What share of Zn replaced by Mg brings the lattice parameter a of ZnS (zinc blende) to 5.69 Å, within 0.01 Å? This was settled by calculations with PBE, using ABINIT. Only 0, 25, 50, 75 and 100 % are available as settings for these runs.

The first run, at 0 %, gave 5.44 Å. Since the first run already used an extreme setting and its value came out too low, the search could only continue in one direction. The next run was made at 50 %, which gave 5.57 Å. The last two runs, joined by a straight line, reach the target at about 96 %. The run at 100 %, the nearest available setting, gave 5.70 Å. The tolerance is met by this value, so the search was concluded.

The table below gives every run mentioned above, in the sequence in which it was carried out.

| share replaced (%) | a (Å) |
|---|---|
| 0 | 5.44 |
| 50 | 5.57 |
| 100 | 5.70 |